At what biaxial strain in the (11-20) plane does the volume per atom of MgAl2C2 (P-3m1) come to 11.567 Å³, within 0.030 Å³? To find out, calculations were run with PBE+D3(BJ) in GPAW 26.7.0. Calculations are available only at the settings -1.6, -0.8, 0, +0.8 and +1.6 %.

A first calculation at +0.8 % gives a value of 11.402 Å³.

At this stage the value was too low. It is known that stretching a crystal usually gives it more volume. The search therefore turned to +1.6 %, and the result was 11.549 Å³.

That result is within the tolerance, and the search is complete after two runs.